**Target change in volume per atom for ScAg (CsCl type): a scan over pressure**

At which pressure does ScAg (CsCl type) have a change in volume per atom of -6.561 %, to within 0.300 %? We address this with PBEsol calculations in the unnamed plane-wave code. Calculations could be carried out at 2.5, 5, 7.5 and 10 GPa and at no other settings.

At 5 GPa, the calculation yields -4.716 %.

This is too high. One run does not show which direction to go, so a second run is made at 7.5 GPa. It gives -6.695 %.

This value meets the target of -6.561 % within the tolerance. The search is complete.

An interpolation between the runs places an exact value of -6.561 % near 7.33 GPa.